A search among crystals of space group P4/nmm for a given effective hole mass

Among 14 crystals of space group P4/nmm, one with an effective hole mass of 0.298 mₑ (tolerance 0.040 mₑ) is sought. Candidates are calculated one after the other with PBEsol in VASP 6.6.1.

The table below gives the band gap of the candidates, as obtained in earlier calculations.

| candidate | band gap (eV) |
|---|---|
| SrAgTeF | 1.327 |
| SrCdAsF | 0.938 |
| SrAgSF | 1.220 |
| BaAgTeF | 1.569 |
| CsMnSb | 0.597 |
| BaZrN2 | 0.933 |
| NaMgSb | 1.011 |
| RbCdP | 0.502 |
| RbLiSe | 2.374 |
| BaCdPF | 1.047 |
| KCuTe | 0.707 |
| LaMgScO4 | 2.129 |
| RbNaS | 2.342 |
| CsNaS | 2.527 |

Among crystals of space group P4/nmm, a larger band gap has mostly gone together with a larger effective hole mass in earlier results. The search uses this as a guide.

The first candidate is BaZrN2, and its effective hole mass comes out as 0.456 mₑ. To bring the value down, we go to a smaller band gap. The candidate KCuTe, at 0.707 eV, gives 0.315 mₑ. The search is complete after two runs, with this crystal as the result.